For GeO2 (rutile), the strain along [001] under uniaxial stress is to be found at which the minimum direct gap equals 2.80 eV within 0.03 eV. Runs are made with rSCAN in VASP. The available settings are restricted to -3.6, -2.4, -1.2 and 0 %.

At 0 %, a value of 2.46 eV is obtained. The first run was made at an extreme of the available settings, and the value obtained was too low. Only the settings on one side therefore remain, and −2.4 % is taken next. It gives 2.74 eV. The change was in the right direction but too small. A run further on, at −3.6 %, gives 2.88 eV. The search ends without a suitable setting. The neighbouring settings −3.6 % and −2.4 % give results on either side of the target, 2.80 eV, and both lie outside the tolerance. The nearest result, 2.74 eV, belongs to −2.4 %. Linear interpolation places the target at about −2.9 %.